The question here is at which biaxial strain in the (001) plane the mean nearest-neighbour distance of VPtIrRe (Pmm2) reaches 2.670 Å, within 0.005 Å. I answered it with PBE calculations in VASP. Keep in mind that we can run it at -4.5, -3, -1.5 and 0 %, and at no other setting.

The first run was at 0 %, with a result of 2.699 Å.

Up to now the value is too high. It is known that stretching a crystal usually moves its atoms apart. Following that, the search moves on to -1.5 %, where the result is 2.668 Å. That meets the target within the tolerance, so there was no need to go further. In all, the search used two runs.